# Target minimum optical phonon frequency of ZrSO (P4/nmm) and the corresponding biaxial strain in the (001) plane

A minimum optical phonon frequency of 162.93 cm⁻¹, within 0.50 cm⁻¹, was sought for ZrSO (P4/nmm) by varying the biaxial strain in the (001) plane. All runs were performed with PBE in the unnamed plane-wave code. Only the values -1, 0, +1 and +2 % can be sampled in the calculations.

Initially, a value of 160.55 cm⁻¹ was obtained at 0 %. As the value was too low and the direction of change was not yet known, a second run was made at +1 %. It gave 157.51 cm⁻¹.

A linear estimate from the last two runs places the target near -0.8 %. The run was made at -1 %, the closest setting available, and gave 162.98 cm⁻¹. This lies within the tolerance, and the search was ended after three runs.